Selecting among crystals that contain oxygen by mean nearest-neighbour distance

This section identifies which of 11 crystals that contain oxygen reaches a mean nearest-neighbour distance of 1.82 Å to within 0.02 Å. Each candidate is calculated in turn with PBE in the unnamed plane-wave code.

For each candidate, the mean atomic mass is available in advance, as listed below.

| candidate | structure | mean atomic mass (u) |
|---|---|---|
| PbTiO3 | Amm2 | 61 |
| BaHfSO2 | P4/mmm | 76 |
| WMoO4 | Cmmm | 57 |
| La2AlBiO6 | P4/mmm | 61 |
| BaRuO3 | cubic perovskite | 57 |
| Mg2ZrTiO6 | I4/m | 28 |
| In2O3 | R-3c | 56 |
| YTaO4 | P2_1 | 56 |
| Hf5As5O2 | C2/m | 108 |
| CuSeO4 | Cmcm | 34 |
| TiWO5 | Pmn2_1 | 45 |

Earlier results for crystals that contain oxygen show that those with a higher mean atomic mass mostly have a larger mean nearest-neighbour distance. This guides the choice of candidates.

We start with CuSeO4, which gives 1.72 Å. The value is too low. We therefore turn to TiWO5, whose mean atomic mass is higher at 45 u, and obtain 1.81 Å. This crystal is therefore the one sought, found after two runs.